**Screening crystals that contain silver for a target mean nearest-neighbour distance**

Using r2SCAN in VASP 6.6.1, I calculate the mean nearest-neighbour distance of 12 crystals that contain silver one at a time until one reaches 2.0591 Å within 0.0300 Å.

For every candidate, the mean atomic mass is known in advance and given below.

| candidate | structure | mean atomic mass (u) |
|---|---|---|
| BeAgPt2 | Heusler | 126.8 |
| CuAgHgGeS4 | Ama2 | 71.6 |
| Cd3Ag2Au3Pd4 | P-3m1 | 130.8 |
| Ti3Ag | Pm-3n | 62.9 |
| TaAgN2 | R-3m | 79.2 |
| AlCuAg | P3m1 | 66.1 |
| AgSbO3 | R-3c | 55.5 |
| CdAg2SnSe4 | I-42m | 95.3 |
| CdCuAgSiSe4 | I-4 | 78.5 |
| NiCu2Ag | P4mm | 73.4 |
| YAgSe2 | P2_12_12_1 | 88.7 |
| InAgAuPd | F-43m | 131.5 |

Earlier results for crystals that contain silver show that those with a higher mean atomic mass mostly have a larger mean nearest-neighbour distance. I use this to choose the next candidate.

The first candidate is Ti3Ag, with a mean nearest-neighbour distance of 2.6362 Å. That is too high, so I take a crystal with a lower mean atomic mass next: AgSbO3, whose mean atomic mass is 55.5 u. It gives 2.0649 Å. The result lies within the tolerance, so this crystal is the one sought.